## TiAl2 (Cmmm): search over strain along [001] under uniaxial stress for a target volume per atom

Goal: a volume per atom of 16.55 Å³ (within 0.01 Å³) for TiAl2 (Cmmm), to be reached by adjusting the strain along [001] under uniaxial stress. All runs used MEAM in LAMMPS. Runs were possible only at 0, +0.75, +1.5 and +2.25 %.

The first run, at 0 %, gave 16.48 Å³. Result too low. Because stretching a crystal usually gives it more volume, the search moved to +0.75 %, which returned 16.51 Å³. Fitting a straight line to the last two runs gave about +1.75 %. The closest setting on hand, +1.5 %, was run next and gave 16.55 Å³. That met the target within the tolerance. The search was closed after three runs.